Determination of the thickness of a film with (10-10) faces that yields a prescribed surface energy in SiC (NiAs type)

Calculations with PET-OMat-S in UPET 0.3.1 are used to find the thickness of a film with (10-10) faces for which SiC (NiAs type) attains a surface energy of 2.609 J/m², to within 0.004 J/m². The settings considered here are restricted to 4.9, 7.4, 9.9 and 12.4 Å.

A first calculation at 12.4 Å gives 2.618 J/m².

The first calculation used the setting at one end of the range and gave a value above the target. The search was accordingly restricted to the remaining side, where 9.9 Å yielded 2.609 J/m².

This lies within the tolerance, and the search was concluded after two runs.